Aim: to find the biaxial strain in the (0001) plane at which the Fermi velocity of TiCrC2 (R-3m) reaches 2.79 ×10⁵ m/s, within 0.01 ×10⁵ m/s. Method: LDA calculations in CP2K. Geometries were taken from a prior relaxation with PBEsol. Only the settings 0, +0.5, +1 and +1.5 % are available for the calculations.

At +1 % the first result is 2.73 ×10⁵ m/s. This is too low. As the direction is not yet known, a second run is made at +0.5 %, giving 2.79 ×10⁵ m/s. This meets the target of 2.79 ×10⁵ m/s within the tolerance, and the search stops here.